# Screening of crystals of space group R-3c that contain oxygen for minimum direct gap

Among 12 crystals of space group R-3c that contain oxygen, a crystal is sought whose minimum direct gap equals 4.11 eV, within 0.10 eV. Each candidate is calculated in turn with r2SCAN in VASP 6.6.1. For the relaxation of the structures, which was done first, PBEsol was used. The table below gives the mean atomic mass of each candidate, which is available in advance.

| candidate | mean atomic mass (u) |
|---|---|
| LaGaO3 | 51.33 |
| ScBO3 | 20.75 |
| MnCO3 | 22.99 |
| Rh2O3 | 50.76 |
| Ba4PtO6 | 76.40 |
| Ca4PtO6 | 41.04 |
| Sr4PtO6 | 58.32 |
| AlBiO3 | 56.79 |
| Cr2O3 | 30.40 |
| Sc2O3 | 27.58 |
| InBO3 | 34.73 |
| TaAgO3 | 67.36 |

Earlier results for crystals of space group R-3c that contain oxygen show that those with a higher mean atomic mass mostly have a smaller minimum direct gap, and this guides the choice.

1. For the first candidate, TaAgO3, the minimum direct gap comes out as 2.22 eV.
2. Too low a result leads to Ca4PtO6, a candidate with a lower mean atomic mass (41.04 u). The calculation gives 2.86 eV.
3. The value is below the target. Moving to a lower mean atomic mass, the search turns to ScBO3 (20.75 u), which gives 4.89 eV.
4. From a straight line through the two latest points, a mean atomic mass of about 28.55 u is expected to meet the target. Next comes Sc2O3, whose mean atomic mass of 27.58 u is the closest available, with a result of 4.92 eV.
5. The result for Sc2O3 moved away from the target, against the rule of thumb, so the mean atomic mass is not all that determines the outcome. The search continues. Since the result exceeds the target, the next candidate is InBO3, with a higher mean atomic mass of 34.73 u. Its result is 4.04 eV.

With this value inside the tolerance, the search is complete after five runs.